Calculations with SCAN in VASP are made, candidate by candidate, to find which of 8 crystals with the wurtzite structure reaches a band gap of 4.689 eV within 0.200 eV. Before these calculations, the structures were relaxed with PBE.

Each candidate is listed below with its known mean atomic mass.

\begin{tabular}{lr}
\hline
candidate & mean atomic mass (u) \\
\hline
InSb & 118.3 \\
BN & 12.4 \\
GaN & 41.9 \\
CdS & 72.2 \\
AgTe & 117.7 \\
InN & 64.4 \\
SiC & 20.0 \\
SnC & 65.4 \\
\hline
\end{tabular}

The choice is guided by earlier results for crystals with the wurtzite structure, in which a higher mean atomic mass mostly came with a smaller band gap.

The band gap of InN, taken first, comes out as 0.000 eV. With the result too low, BN is calculated next, as its mean atomic mass of 12.4 u is lower. The value obtained is 5.721 eV. A linear estimate from the last two results places the target at a mean atomic mass near 21.8 u. The closest remaining candidate is SiC, at 20.0 u, which yields 2.676 eV. The search is closed without a match. A mean atomic mass between 12.4 u and 20.0 u is called for by the results and the search rule, but none of the untried candidates lies in that interval. The nearest value was found for BN (5.721 eV).